### Biaxial strain in the (0001) plane needed for a given volume per atom in Al2NiAg (R3m)

At what biaxial strain in the (0001) plane is the volume per atom of Al2NiAg (R3m) equal to 13.94 Å³, within 0.06 Å³? PBEsol calculations in VASP give the answer. Calculations can be done at -3, -1.5, 0, +1.5 and +3 % and at no other setting.

First run: 0 %, result 14.49 Å³. The current value is too high. It is known that stretching a crystal usually gives it more volume. This points to -1.5 %, and the run there gives 14.20 Å³. By a straight line through the last two points, the target lies at about -2.8 %. -3 % is the nearest setting and gives 13.92 Å³. The result lies within the tolerance, so no further run is needed.